I ask at which pressure the band gap of Si3N4 (P6_3/m) reaches 4.286 eV, within 0.005 eV, and answer this with PBEsol calculations in VASP. I could only run calculations at 0, 3, 6 and 9 GPa, so the answer is restricted to these settings.

The initial run at 0 GPa gives a value of 4.174 eV. My first result, obtained at one limit of the settings, was below the target. With only one direction left to explore, I ran 6 GPa next and obtained 4.250 eV.

The last two runs, joined by a straight line, put the target at roughly 8.8 GPa. At 9 GPa, the nearest available setting, I find 4.284 eV. The result agrees with 4.286 eV within the tolerance, which concluded the search. In total I made three runs.

Below, the runs appear in the order of their execution.

| pressure (GPa) | band gap (eV) |
|---|---|
| 0 | 4.174 |
| 6 | 4.250 |
| 9 | 4.284 |